This search goes through 11 crystals of space group Cm for a formation energy of -0.6589 eV/atom, within 0.0800 eV/atom. PBEsol calculations in Quantum ESPRESSO treat one candidate at a time. From earlier calculations, the mean nearest-neighbour distance is known for every candidate:

| candidate | mean nearest-neighbour distance (Å) |
|---|---|
| MgZnHg3Te5 | 2.736 |
| Cu6SeS5 | 2.204 |
| ZrTiPb2O6 | 2.012 |
| Cd3Hg3Se2S4 | 2.552 |
| Zn3CdSe4 | 2.463 |
| Y3Sc2GaN6 | 2.233 |
| Zn5CdTeSeS4 | 2.370 |
| Cd2TeS | 2.609 |
| CdSnPbTe3 | 3.071 |
| Zr2SnPb3O9 | 2.108 |
| AlB3AsN3 | 1.587 |

Earlier results for crystals of space group Cm show that those with a larger mean nearest-neighbour distance mostly have a higher formation energy. This guides the choice of candidate.

First: Zr2SnPb3O9. Result: -2.2043 eV/atom. Too low. Next comes MgZnHg3Te5, with a larger mean nearest-neighbour distance of 2.736 Å. Result: -0.3033 eV/atom. The last two results, joined by a straight line, reach the target at a mean nearest-neighbour distance of about 2.619 Å. Of those left, Cd2TeS (2.609 Å) is closest. It gives -0.4786 eV/atom. Linear estimate: a mean nearest-neighbour distance of about 2.478 Å. Nearest remaining candidate: Zn3CdSe4, at 2.463 Å. Result: -0.6186 eV/atom. A match. Search finished after four runs.